## Search over pressure for a target mean nearest-neighbour distance of CuAg3Br2Cl2 (R-3m)

It is to be determined at which pressure the mean nearest-neighbour distance of CuAg3Br2Cl2 (R-3m) is 2.7415 Å, with a tolerance of 0.0030 Å. GFN1-xTB calculations in tblite are used for this. Runs are possible at 0, 1, 2, 3 and 4 GPa and at no other settings.

A first run was made at 1 GPa, giving 2.7467 Å. The result so far is too high. Given that pressure usually brings the atoms closer together, the appropriate next setting is 2 GPa, and the value obtained with it is 2.7338 Å. The search is concluded without a suitable setting being found. The target, 2.7415 Å, falls between the results for 1 GPa and 2 GPa, but both lie outside the tolerance. The best result is 2.7467 Å, obtained with 1 GPa, and the target would be reached at about 1.4 GPa by linear interpolation.